Task: find the pressure at which the volume per atom of GeSb2Te2Se2 (I-4m2) reaches 28.090 Å³, within 0.100 Å³. Calculations with MACE-MPA-0 in MACE answer this. The available settings are 0, 1, 2 and 4 GPa, and nothing in between can be run.

At 0 GPa, the first result is 28.768 Å³. The value so far is too high. Since pressure lowers the volume per atom, the next setting is 1 GPa. It gives 28.156 Å³. That is within the tolerance of the target, so the search ends.